Which of 12 crystals that contain lithium has a band gap of 2.5 eV, to within 0.2 eV? To answer this, candidates are calculated one after another with PBE+D3, using CP2K.

The table below records the formation energy of the candidates, taken from earlier calculations.

```json
[
  {"candidate": "Li2AuCl3 (P-3m1)", "formation energy (eV/atom)": -1.2307},
  {"candidate": "LiGaS2 (P-3m1)", "formation energy (eV/atom)": -1.0321},
  {"candidate": "K5LiSe3 (P-62m)", "formation energy (eV/atom)": -1.0471},
  {"candidate": "Li3ClO (Pm-3m)", "formation energy (eV/atom)": -1.9691},
  {"candidate": "LiSiGe (R3m)", "formation energy (eV/atom)": -0.0713},
  {"candidate": "KLiAgI3 (Pmm2)", "formation energy (eV/atom)": -1.2145},
  {"candidate": "LiInSe2 (I-42d)", "formation energy (eV/atom)": -0.9265},
  {"candidate": "Li2ZnCl4 (spinel)", "formation energy (eV/atom)": -1.6800},
  {"candidate": "LiSbTe2 (R-3m)", "formation energy (eV/atom)": -0.4739},
  {"candidate": "Li4PbSe2I2 (P4/mmm)", "formation energy (eV/atom)": -1.1027},
  {"candidate": "LiCu (R-3m)", "formation energy (eV/atom)": -0.0897},
  {"candidate": "Li2H4BrClO2 (P2_1/m)", "formation energy (eV/atom)": -1.4026}
]
```

Earlier results for crystals that contain lithium show that those with a higher formation energy mostly have a smaller band gap, and this guides the choice of candidates.

The search started from LiCu, for which the calculated band gap is 0.0 eV. Since the value falls short of the target, the next candidate was chosen with a lower formation energy. This is LiInSe2, at −0.9265 eV/atom, and the result was 1.6 eV. The last two results, taken on a straight line, point to a formation energy of approximately −1.3972 eV/atom. This is best matched among the remaining crystals by Li2H4BrClO2, with −1.4026 eV/atom. The result was 5.0 eV. A straight line through the last two results places the target at a formation energy of about −1.0525 eV/atom. Of the remaining candidates, K5LiSe3 comes nearest, at −1.0471 eV/atom, and it gave 1.3 eV. From a linear estimate through the last two points, a formation energy of about −1.1624 eV/atom is expected to meet the target. KLiAgI3, with −1.2145 eV/atom, lies closest, and it gave 2.4 eV. This identifies the crystal sought, and no further candidates need to be examined.